# Control of minimum direct gap in CdS (zinc blende) by biaxial strain in the (111) plane

We determine, with PBEsol calculations in FLEUR MaX-R8.1, the biaxial strain in the (111) plane that brings the minimum direct gap of CdS (zinc blende) to 0.817 eV within 0.010 eV. Structural relaxation was done separately, with r2SCAN, before these calculations. The available settings are limited to 0, +1, +2 and +3 %.

The search begins at 0 %, with a result of 0.950 eV. The value from the first run, at the end of the range, is too high. The search therefore continues on the one remaining side with +1 %, which yields 0.879 eV. The last two runs, joined by a straight line, point to about +1.9 %. At +2 %, the nearest available setting, the result is 0.813 eV. The target value 0.817 eV is reached within the tolerance, which ends the search.